Target Young's modulus within a group of crystals of space group Immm

This entry searches 13 crystals of space group Immm for one with a Young's modulus of 436.54 GPa, within 20.00 GPa. Candidates are calculated one by one with MACE-MPA-0 in MACE.

Earlier calculations give the volume per atom of each candidate:

| candidate | volume per atom (Å³) |
|---|---|
| Ni2Cu3 | 11.521 |
| SiGeSn6O16 | 11.566 |
| Au3Ir2 | 16.394 |
| NiRh2 | 13.265 |
| K2TiO3 | 13.981 |
| CoRu2Si6 | 14.166 |
| GaIn2Te3 | 29.311 |
| WB4 | 8.643 |
| Si3SnO8 | 9.204 |
| Sc2InN3 | 11.891 |
| Sc2GaN3 | 10.855 |
| Mg3Ag | 20.394 |
| Fe3Pd | 12.985 |

For crystals of space group Immm, earlier results indicate that the Young's modulus is mostly lower where the volume per atom is larger. The search uses this to decide which candidate to try.

The search starts with CoRu2Si6. The result is 160.40 GPa. Too low, so the search moves to a smaller volume per atom. WB4 has 8.643 Å³ and gives 465.32 GPa. By a straight line through the two latest results, the target lies near a volume per atom of 9.164 Å³. Si3SnO8 is closest among the rest, at 9.204 Å³, and gives 375.15 GPa. No match found. Going by the results so far and the search rule, the wanted crystal should have a volume per atom from 8.643 Å³ to 9.204 Å³. No untried candidate has a volume per atom in this range. The closest result was 465.32 GPa, for WB4.